Finding the strain along [001] under uniaxial stress that gives MnCoPd3Pt3 (P-4m2) a chosen volume per atom

This section determines the strain along [001] under uniaxial stress that brings the volume per atom of MnCoPd3Pt3 (P-4m2) to 14.75 Å³ within 0.01 Å³. The calculations use PET-OMat-S in UPET. We can run the calculation only at -3.6, -2.4, -1.2 and 0 %.

The first run, at -3.6 %, gives 14.71 Å³. So far the value is too low. Given that stretching a crystal usually gives it more volume, the search turns to -1.2 %, where the calculation yields 14.77 Å³. The last two runs, joined by a straight line, point to roughly -2.0 %. We choose -2.4 %, the nearest available setting, and find 14.74 Å³. With this value inside the tolerance, the search stops. It takes three runs in all.